Among 14 films that contain antimony, we look for one with a maximum atomic spin moment of 3.167 μB ± 0.060 μB. Candidates are calculated one by one with PBEsol in Quantum ESPRESSO.

Earlier calculations give the density of states near the Fermi level of each candidate:

\begin{tabular}{lrrr}
\hline
candidate & crystal structure & film & DOS within 0.2 eV of the Fermi level (states/eV per atom) \\
\hline
CrPdSb2(10-10) & P-3m1 & 7.1 Å & 0.6 \\
MnCoSb4(110) & P2/m & 11.4 Å & 0.6 \\
BaMn2SbP(101) & – & 7 Å, Sb at the surface & 0.8 \\
VGaSb(0001) & P3\_112 & 11.6 Å & 0.8 \\
Cr2SbTe(11-20) & P-6m2 & 4.0 Å & 0.6 \\
MnSb(10-10) & NiAs type & 13.8 Å & 0.6 \\
MnSiSb2(11-20) & P3m1 & 6.0 Å & 0.4 \\
CrPdSiSb(10-10) & – & 7 Å, Si at the surface & 0.6 \\
CrPtSb2(10-10) & P-3m1 & 10.7 Å & 0.5 \\
FeSb(10-10) & NiAs type & 6.8 Å & 1.6 \\
InFe2Sb(100) & P2\_1 & 5.0 Å & 0.9 \\
TiCrSb2(11-20) & P-3m1 & 6.1 Å & 0.6 \\
Ca3Co6Sb2As4(101) & – & 11 Å, Sb at the surface & 0.8 \\
CrPdSbP(10-10) & – & 7 Å, P at the surface & 0.6 \\
\hline
\end{tabular}

For films that contain antimony, a higher density of states near the Fermi level has mostly gone with a smaller maximum atomic spin moment in earlier results, and the choice follows this. The search starts with MnSiSb2(11-20), which gives 3.772 μB. The value exceeds the target, so the choice moves to a higher density of states near the Fermi level. CrPdSb2(10-10) (0.6 states/eV per atom) gives 3.023 μB. Too low, so next a crystal with a lower density of states near the Fermi level: CrPtSb2(10-10), at 0.5 states/eV per atom. It gives 3.175 μB. This matches the target of 3.167 μB, so this crystal is the one sought. The search ends after three runs.